At which biaxial strain in the (001) plane does MgIr2O4 (spinel) have a density of 9.574 g/cm³, within 0.006 g/cm³? The calculations below, done with PBEsol in VASP, answer this. Runs are possible only at 0, +1, +2 and +3 %.

At 0 %, the first run gives 9.673 g/cm³. The value so far is too high. Since stretching a crystal usually lowers its density, the next run was +1 %, which gave 9.618 g/cm³. A linear estimate through the last two runs gives about +1.8 %. +2 % is the nearest setting there, with 9.576 g/cm³. That is within the tolerance of the target, so the search ends here.